At which share of In replaced by Zn does the lattice parameter a of In4Se3S (Pm-3m) come to 5.57 Å, within 0.03 Å? We answer this with calculations using LDA in CP2K 2026.2. The setup permits runs at 0, 25, 50, 75 and 100 %. No intermediate or further settings enter the calculation.

We start at 0 % and obtain 5.72 Å. The first run uses the outermost setting and returns a value that is too high, so every remaining candidate lies on one side of it. The next run uses 25 % and gives 5.58 Å. The value falls within the tolerance. We stop the search.